### Setting the biaxial strain in the (0001) plane for a target density of states near the Fermi level in AlCo (R-3m)

For AlCo (R-3m), the goal is a density of states near the Fermi level of 0.83 states/eV per atom, with a tolerance of 0.01 states/eV per atom. The setting to vary is the biaxial strain in the (0001) plane, and each run is a PBEsol calculation in Quantum ESPRESSO 7.5. The available runs cover -2, -1, 0, +1 and +2 % and nothing in between.

The search opens at −1 %, where the result is 0.91 states/eV per atom. To see which way the value moves after a first result that is too high, we add a run at −2 % and obtain 0.95 states/eV per atom. A linear estimate from the last two results points to about +1.0 %. We run the nearest available setting, +1 %, and get 0.85 states/eV per atom. A straight line through the last two runs reaches the target at about +1.6 %. The nearest available setting is +2 %, which gives 0.83 states/eV per atom. With the target reached within the tolerance, no further runs are needed. In total the search took four runs.